The minimum direct gap of Ga4SeS3 (P3m1) is to reach 2.21 eV, within 0.04 eV, by choice of the biaxial strain in the (0001) plane. Runs use r2SCAN+D3(BJ) in VASP. Structures were relaxed beforehand with PBE+D3(BJ). Calculations can be run at -1.6, -0.8, 0, +0.8 and +1.6 % only.

First run at 0 %: 1.80 eV. Too low, with no direction known from one run. A second run at +0.8 % yields 1.61 eV. A linear estimate through the last two results gives about -1.73 %. Nearest available is -1.6 %: 2.20 eV. That is close enough to the target, so the search stops here.